Search for Si5GeN8 (R-3m): at what pressure is the minimum direct gap equal to 2.386 eV, within 0.005 eV? Each run is a PBE+D3(BJ) calculation in Quantum ESPRESSO. Before these calculations, all structures had been relaxed with PBE. Runs are available only at 0, 1.5, 3 and 6 GPa.

The first run is at 6 GPa. It gives 2.480 eV. The first run sat at an extreme setting and came out too high. That leaves settings on one side only. 1.5 GPa is next. It gives 2.412 eV. The last two runs, joined by a straight line, point to about -0.2 GPa. The closest available setting is 0 GPa, which gives 2.389 eV. This meets the target of 2.386 eV. No further runs.

All runs are listed below in the order in which they were made.

```
pressure (GPa)  minimum direct gap (eV)
6                                 2.480
1.5                               2.412
0                                 2.389
```